## MgSiO3 (R3c): finding the biaxial strain in the (0001) plane that gives a chosen strain normal to the plane

At what biaxial strain in the (0001) plane does the strain normal to the plane of MgSiO3 (R3c) reach 1.397 %, within 0.100 %? Calculations with PBE in VASP answer this question. Only the settings -2.4, -1.2, +1.2 and +2.4 % can be computed.

The first run, at -1.2 %, gives 0.674 %. The value so far is too low. It is known that a crystal that is stretched in a plane usually gets thinner across it. The next setting is therefore -2.4 %, on the side this points to. It gives 1.377 %. This value is close enough to the target of 1.397 %. No further run is needed.